Out of 10 crystals that contain chromium, which one has a maximum atomic spin moment of 3.281 μB (within 0.080 μB)? To find out, we calculated the maximum atomic spin moment for the candidates one after the other, using PBE in the unnamed plane-wave code. Earlier calculations give us the volume per atom of each candidate, listed in the following table.

```
candidate    structure  volume per atom (Å³)
MnCr2S4         spinel                 18.51
KCrO2             C2/m                 12.25
VCr3C4            Pmmm                  8.64
Cr2GaAuO4         C2/m                 12.07
NaCrO2            C2/m                 10.39
ZrCrSiN3          P3m1                  9.64
CrFeO3             R-3                 10.01
Mn3Zn2Cr3C2      P-4m2                 11.62
Na4CrPtF12        R-3m                 14.06
LiCrO2            C2/m                  8.83
```

To pick candidates, we used a trend from earlier results for crystals that contain chromium. There, a larger volume per atom mostly comes with a larger maximum atomic spin moment.

For VCr3C4, our first candidate, we get a maximum atomic spin moment of 1.036 μB.

This is lower than we want, so we went to MnCr2S4, whose volume per atom of 18.51 Å³ is larger. We get 3.985 μB.

The result is too high. Na4CrPtF12, with a volume per atom of 14.06 Å³, is a candidate with a smaller volume per atom, and it gives 1.603 μB.

In the end the search came up empty. To hit 3.281 μB, we would need a crystal whose volume per atom is between 14.06 Å³ and 18.51 Å³, going by the trend in our results and the rule we followed. There is no untried candidate in that range, so we stopped after three runs. The closest value we saw was 3.985 μB, for MnCr2S4.